Search over share of Na replaced by Li for a target mean nearest-neighbour distance of Na4AgBr2Cl3 (Immm)

Target: a mean nearest-neighbour distance of 2.616 Å for Na4AgBr2Cl3 (Immm), within 0.010 Å. Parameter: share of Na replaced by Li. Method: PET-MAD-S 1.6 in UPET. Only the settings 0, 25, 50, 75 and 100 % can be run.

Run 1 at 75 % gives 2.660 Å.

The result exceeds the target. A second run at 100 %, needed to establish the direction, yields 2.621 Å.

This is within the tolerance, and the search ends.